For SnS2 (Fd-3m) we seek the share of Sn replaced by Hf that brings its volume per atom to 22.02 Å³, allowing a tolerance of 0.08 Å³. The calculations are run with PBEsol in SIESTA. It should be borne in mind that the computations are limited to 0, 25, 50, 75 and 100 %.

The opening run is made at 75 %, and it returns 22.53 Å³. We are above the target, but with only one point we cannot say which way to move. A run at 50 % gives 22.93 Å³. The direction was wrong, so 100 %, on the opposite side, comes next, giving 22.02 Å³. This meets the target of 22.02 Å³ within the tolerance, and the search ends after three runs.